At which biaxial strain in the (001) plane does the effective electron mass of RuAs2 (Pnnm) reach 0.671 mₑ, within 0.005 mₑ? Calculations with r2SCAN in the unnamed plane-wave code answer this. Runs can be performed at 0, +1, +2 and +3 % and at no other setting.

The first run, at +1 %, gives 0.741 mₑ. Too high, with no direction known from one run. A second run at +2 % gives 0.694 mₑ.

Right direction, too short a step. The next run, further on at +3 %, gives 0.669 mₑ. The result is within the tolerance, so the search stops here, after three runs. Interpolation between the runs puts exactly 0.671 mₑ at about +2.92 %.